Find, among 10 crystals that contain tin, one with a minimum direct gap of 1.13 eV within 0.08 eV. Each candidate is calculated in turn with revPBE in SIESTA.

Start from mean nearest-neighbour distance, known for each candidate from earlier calculations.

<table>
<tr><th>candidate</th><th>mean nearest-neighbour distance (Å)</th></tr>
<tr><td>SnO2 (C222_1)</td><td>1.99</td></tr>
<tr><td>Si2SnO6 (C222)</td><td>1.67</td></tr>
<tr><td>ZrSnPb2O6 (P4/mmm)</td><td>2.26</td></tr>
<tr><td>Ca2ZrSnO6 (P4/mmm)</td><td>2.23</td></tr>
<tr><td>Ca2HfSnO6 (Fm-3m)</td><td>2.23</td></tr>
<tr><td>SnSiO4 (I-4)</td><td>1.71</td></tr>
<tr><td>SnSiO4 (Cmmm)</td><td>1.87</td></tr>
<tr><td>Ge2Sn2Te3Se (Cm)</td><td>2.90</td></tr>
<tr><td>CdSnSeS (Pmm2)</td><td>2.72</td></tr>
<tr><td>SnPbO3 (R32)</td><td>2.22</td></tr>
</table>

For crystals that contain tin, earlier results show that those with a larger mean nearest-neighbour distance mostly have a smaller minimum direct gap, so the choice follows mean nearest-neighbour distance. Candidate 1 is SnSiO4 (Cmmm), which gives 1.24 eV. To bring the value down, we choose a larger mean nearest-neighbour distance. SnO2 has 1.99 Å and gives 1.92 eV. The result for SnO2 moved away from the target, against the rule of thumb, so mean nearest-neighbour distance is not all that counts. The search goes on. To bring the value down, we choose a larger mean nearest-neighbour distance. ZrSnPb2O6 has 2.26 Å and gives 2.05 eV. ZrSnPb2O6 goes the wrong way, contrary to the rule of thumb. So mean nearest-neighbour distance is not the whole story. We go on. To bring the value down, we choose a larger mean nearest-neighbour distance. CdSnSeS has 2.72 Å and gives 1.17 eV. This is the one looked for. It agrees with 1.13 eV within the tolerance.